# Finding the biaxial strain in the (001) plane at which MgC2 (rutile) reaches a target mean nearest-neighbour distance

Target: a mean nearest-neighbour distance of 1.5572 Å for MgC2 (rutile), within 0.0008 Å. Setting to vary: biaxial strain in the (001) plane. Each value is calculated with PBEsol in VASP. Runs are possible only at -0.5, 0, +0.5 and +1 %.

At 0 %, the first run gives 1.5517 Å.

The value so far is too low. Since stretching a crystal usually moves its atoms apart, the next setting is +0.5 %. It gives 1.5569 Å.

Close enough. The search stops after two runs.